Here we're looking for the biaxial strain in the (10-10) plane that gives AlBAsN (R3m) a mean nearest-neighbour distance of 1.807 Å, within 0.001 Å. The calculations are done with r2SCAN in GPAW. We can only run it at 0, +0.8, +1.6 and +2.4 %, so those are the settings to pick from.

First try: 0 %, which gives 1.796 Å. We know that stretching a crystal usually moves its atoms apart. With the current value too low, the sensible next step is +0.8 %, and that gives 1.800 Å. If you draw a straight line through the last two points, it reaches the target near +2.20 %. So we go to +2.4 %, the closest available, and get 1.807 Å. So we're within the tolerance, and that ends the search.